For SiGe5N8 (Pm), we search for the biaxial strain in the (001) plane that gives a volume per atom of 11.993 Å³ within 0.020 Å³. The calculations use PET-MAD-S 1.6+D3(BJ) in UPET. Calculations are possible at -1.5, -0.75, 0, +0.75 and +1.5 % and at no intermediate or further settings.

The search begins at 0 %, where the result is 11.880 Å³. So far the result is too low, and stretching a crystal usually gives it more volume. The search therefore continues with +0.75 % and obtains 11.984 Å³. The result meets the target within the tolerance, and the search stops after two runs.